Solution sheet: strain along [11-20] under uniaxial stress and the mean nearest-neighbour distance of AlInO3 (R3c)

At which strain along [11-20] under uniaxial stress does the mean nearest-neighbour distance of AlInO3 (R3c) reach 1.9001 Å, within 0.0010 Å? Calculations with LDA in the unnamed plane-wave code answer this. The available settings are -4.5, -3, -1.5 and 0 %, and no others.

The first run is at 0 %. It gives 1.9157 Å. The value so far is too high. We know that stretching a crystal usually moves its atoms apart. So the next setting is -1.5 %. It gives 1.9075 Å. From the last two runs, a straight line puts the target at about -2.9 %. The nearest setting is -3 %. There we get 1.9001 Å. Result: -3 % gives 1.9001 Å. This is close enough to 1.9001 Å. In total, three runs were made.

The table gives every run from above, in the order of calculation.

| strain (%) | mean nearest-neighbour distance (Å) |
|---|---|
| 0 | 1.9157 |
| -1.5 | 1.9075 |
| -3 | 1.9001 |